SevenNet-0 calculations in SevenNet are used to find at which pressure the lattice parameter c of MnFeBi2O6 (P4/mmm) equals 7.787 Å, within 0.010 Å. The accessible settings are limited to 0, 4, 8 and 16 GPa, and no intermediate values can be run.

The first run, at 16 GPa, gives 7.584 Å.

At this stage the value is too low. Given that pressure usually shortens the lattice parameters, 8 GPa is the setting to try next, and it gives 7.668 Å.

Next, a linear estimate through the last two runs gives about −3.3 GPa, so the run is made at 0 GPa, the nearest available. It gives 7.783 Å.

This is within the tolerance of the target, and the search ends.